**Finding a crystal with a given bulk modulus among crystals of space group P-3m1 that contain hydrogen**

The question is which of 8 crystals of space group P-3m1 that contain hydrogen has a bulk modulus of 24.3 GPa within 2.0 GPa. To answer it, we calculate the bulk modulus with r2SCAN+rVV10 in VASP, taking the candidates one by one.

Each candidate's mean nearest-neighbour distance is already available from earlier calculations, and the table below sets these values out.

```
candidate  mean nearest-neighbour distance (Å)
GeH                                      1.535
CdH2O2                                   1.238
NiH2O2                                   1.187
MnH2O2                                   1.213
MgH2O2                                   1.188
CaH2O2                                   1.246
HC                                       1.107
SiH                                      1.490
```

Since earlier results for crystals of space group P-3m1 that contain hydrogen mostly pair a larger mean nearest-neighbour distance with a lower bulk modulus, we can use the mean nearest-neighbour distance to steer the search among these candidates.

Our first choice is MgH2O2, for which we obtain 64.2 GPa.

As the last result is too high, we pick GeH, whose mean nearest-neighbour distance of 1.535 Å is larger, and find 25.4 GPa.

That falls within the tolerance, so the search ends here with this crystal after two runs.